The aim is to identify, among 15 crystals that contain molybdenum, one with a bulk modulus of 184.06 GPa (within 5.00 GPa), calculating candidates one after another with PBEsol in the unnamed plane-wave code.

Listed below is the volume per atom for each candidate, as known from earlier calculations.

| candidate | structure | volume per atom (Å³) |
|---|---|---|
| ThMoB4 | Cmmm | 11.1 |
| W2MoO9 | Cmmm | 14.9 |
| TaVMoC2 | R3m | 11.2 |
| MoSi2 | I4/mmm | 13.3 |
| TaMoCN | R3m | 10.6 |
| Nb2MoCN2 | I4/mmm | 10.5 |
| V3Mo | Cmcm | 13.5 |
| Ti2Pd3MoGe3 | Amm2 | 15.1 |
| AgPtW3Mo3 | Pmmm | 15.4 |
| CuMo | P4/mmm | 13.3 |
| RhMo3 | Pm-3n | 14.9 |
| W2MoSi4Ge2 | Fmm2 | 13.9 |
| TaNb2MoC2 | P3m1 | 13.4 |
| NbMo2CN2 | P-6m2 | 10.2 |
| Ti2MoCN2 | I4mm | 9.7 |

For crystals that contain molybdenum, earlier results indicate that the bulk modulus is mostly lower where the volume per atom is larger. This relation was used to choose candidates.

To begin, TaMoCN is taken, giving a bulk modulus of 304.70 GPa.

As the value is above the target, W2MoO9 is chosen next for its larger volume per atom of 14.9 Å³, and it gives 180.75 GPa.

The search thus ends with this crystal, which meets the target within the tolerance.